The question is at which strain along [001] under uniaxial stress the band gap of Zn2GaAgO4 (P2/m) reaches 0.638 eV, within 0.005 eV. Calculations with PBEsol in VASP 6.6.1 answer it. Only the settings -1.2, 0, +1.2 and +2.4 % are available for runs.

At +2.4 %, the first run gives 0.595 eV. Step one took the extreme setting. The value came out too low. This leaves settings on a single side. 0 % is chosen next. The result is 0.673 eV.

A linear estimate from the last two runs gives about +1.1 %. The closest setting available is +1.2 %. The run there gives 0.636 eV. The target of 0.638 eV is met within the tolerance. The search stops here.